# A target density among crystals of space group P4/mmm that contain iridium

The aim is to find, among 10 crystals of space group P4/mmm that contain iridium, one with a density of 8.13 g/cm³, within 0.30 g/cm³. Candidates are calculated one after another with PBEsol in VASP 6.6.1. The mean atomic mass is already known for every candidate:

| candidate | mean atomic mass (u) |
|---|---|
| CuIr | 128 |
| Fe2Ni2Ir5Si | 122 |
| Cu7Ir | 80 |
| TiZnIr2 | 124 |
| Sc2V2CuIr | 75 |
| Ti4Pd3Ir | 88 |
| Al2PtIr | 110 |
| TaCu2Ir | 125 |
| Co3Ir | 92 |
| Zr4Cu3Ir | 93 |

The search relies on a trend seen in earlier results for crystals of space group P4/mmm that contain iridium. Those with a higher mean atomic mass mostly have a higher density.

First comes TiZnIr2, with a density of 14.87 g/cm³.

Too high. The search moves to a lower mean atomic mass and takes Cu7Ir (80 u). Its result is 11.24 g/cm³.

The result is above the target. A crystal with a lower mean atomic mass is next, Sc2V2CuIr at 75 u, and it gives 7.94 g/cm³.

This crystal is the one that was looked for, and the search ends after three runs.